The question is which pressure brings the density of La4Ni3O8 (I4/mmm) to 7.344 g/cm³ within 0.020 g/cm³. I calculate this with r2SCAN in VASP. I could only run the calculations at 0, 2, 4, 6 and 8 GPa.

I start at 0 GPa, which gives 7.031 g/cm³.
The last result was too low. Since pressure raises the density, the target lies toward 2 GPa, and that run gave 7.124 g/cm³.
From a straight line through the last two points, the target should lie at about 6.7 GPa. The closest setting I can use is 6 GPa, and it gives 7.296 g/cm³.
A straight line through the last two runs reaches the target at about 7.1 GPa. The nearest available setting is 8 GPa, which gives 7.378 g/cm³.
The search ends without a match. The target, 7.344 g/cm³, falls between the results for the neighbouring settings 6 GPa and 8 GPa, and neither result is within the tolerance. My best run is 8 GPa, with 7.378 g/cm³. A linear estimate between the two gives about 7.2 GPa.